Which of the crystals of three elements has the Fermi velocity I want?

My aim was a crystal with a Fermi velocity of 2.9 ×10⁵ m/s, within 0.4 ×10⁵ m/s, chosen from 12 crystals of three elements. I calculated each candidate's Fermi velocity in turn with PBEsol+SOC in VASP 6.6.1. Before these calculations, I had relaxed the crystal structures with PBE. The table gives the mean atomic mass of each candidate, which I knew beforehand:

| candidate | structure | mean atomic mass (u) |
|---|---|---|
| Pt2SiGe | P4/mmm | 122.7 |
| Zn2AgAu | Heusler | 108.9 |
| NbSiC2 | P3m1 | 36.3 |
| LaInGe | P-6m2 | 108.8 |
| InAlSb2 | Cm | 96.3 |
| LaAlGe | P-6m2 | 79.5 |
| LaGaGe | P-6m2 | 93.8 |
| Zn2CuAu | Heusler | 97.8 |
| Zn2AuPd | Heusler | 108.5 |
| LaGePb | P-6m2 | 139.6 |
| TaNbC2 | P-6m2 | 74.5 |
| NbAlC2 | P3m1 | 36.0 |

Earlier results offer a useful hint for crystals of three elements. Those with a higher mean atomic mass mostly also have a higher Fermi velocity, so I chose with that in mind.

I started with TaNbC2, which gives 5.9 ×10⁵ m/s.

That is too high, so next comes a crystal with a lower mean atomic mass: NbSiC2, with 36.3 u. It gives 3.0 ×10⁵ m/s.

That meets the target of 2.9 ×10⁵ m/s, so this crystal is the one.